### Search over strain along [010] under uniaxial stress for a set transverse strain in TiSi2 (Fddd)

The question is at what strain along [010] under uniaxial stress the transverse strain of TiSi2 (Fddd) reaches −0.04 %, to within 0.01 %. It is answered by calculations with PBEsol in VASP. Runs can only be done at -1.5, -0.75, +0.75 and +1.5 %. Nothing in between is available.

A first calculation at +1.5 % comes out at −0.09 %. Current result too low. Physically, a crystal that is stretched in one direction usually shrinks across it. That points towards −0.75 %, which returns 0.05 %. On a straight line through the last two results, the target would lie at about +0.70 %. The nearest setting to hand is +0.75 %. It gives −0.05 %. This meets the target of −0.04 % to within the tolerance, and the search ends.

Full list of runs, earliest at the top:

| strain (%) | transverse strain (%) |
|---|---|
| 1.5 | −0.09 |
| −0.75 | 0.05 |
| 0.75 | −0.05 |